### Screening crystals of four elements for a set value of effective hole mass

This search runs through 11 crystals of four elements to find an effective hole mass of 1.82 mₑ, allowing 0.07 mₑ. Calculations with PBEsol in SIESTA are done for one crystal at a time. The geometries come from an earlier relaxation with PBE.

For each candidate, the minimum direct gap is already available from previous calculations.

| candidate | minimum direct gap (eV) |
|---|---|
| Zn7HgSe4S4 (Pm) | 1.125 |
| ScGaSi2O7 (C2) | 3.886 |
| Sr3ZrSn2O9 (P-3m1) | 2.809 |
| Y2Al5BN8 (P3m1) | 2.293 |
| LaLuAl2O6 (I-42m) | 3.784 |
| AlGaSbP (I2_12_12_1) | 0.400 |
| NbAlPb2O6 (P4/mmm) | 0.822 |
| ScNbPb2O6 (Amm2) | 2.772 |
| TaAlSi2O8 (I-4m2) | 4.050 |
| Li2TaNbO6 (R3) | 3.417 |
| Zr6HfGeO16 (C2) | 4.091 |

For crystals of four elements, earlier results indicate that the effective hole mass is mostly larger where the minimum direct gap is larger. This serves as a guide. AlGaSbP is calculated first and gives an effective hole mass of 0.14 mₑ. The result falls short of the target. The next candidate should have a larger minimum direct gap, and Li2TaNbO6, at 3.417 eV, is chosen. It yields 1.84 mₑ. This is the crystal sought. The search ends after two runs.